### Search for the biaxial strain in the (001) plane that yields a target band gap in Si3CO8 (C2)

A target band gap of 5.79 eV for Si3CO8 (C2), within 0.01 eV, is approached by varying the biaxial strain in the (001) plane, with each run computed using PBEsol in the unnamed plane-wave code. Only the settings -1.5, -0.75, 0, +0.75 and +1.5 % were accessible to the calculations.

A value of 5.83 eV results from the initial calculation at 0 %. A value above the target is obtained, so a second point is required to establish the trend. At −1.5 %, 5.90 eV results.

From a straight line through the two most recent results, the target is expected at about +0.86 %. At +0.75 %, the nearest available setting, 5.79 eV is obtained. With this value, the target of 5.79 eV is reached within the tolerance after three runs, and the search was stopped.